### Dependence of the maximum zone-centre phonon frequency without LO shift of SiSn (Pmma) on biaxial strain in the (001) plane

Question: at which biaxial strain in the (001) plane does the maximum zone-centre phonon frequency without LO shift of SiSn (Pmma) reach 425.56 cm⁻¹, within 1.00 cm⁻¹? The answer is obtained from PBEsol calculations in GPAW. Calculations are available only at -2.4, -1.6, -0.8 and 0 %.

An initial calculation at 0 % gives 408.62 cm⁻¹. Run 1 was placed at a boundary setting and returned a value below the target. All remaining candidates lie on one side of it. The next run, at -0.8 %, returned 417.51 cm⁻¹. The straight line through the previous two results meets the target at roughly -1.52 %, so the next run is at -1.6 %, the closest setting available. It gives 425.95 cm⁻¹. The deviation from the target 425.56 cm⁻¹ is within the tolerance, so the search stops here.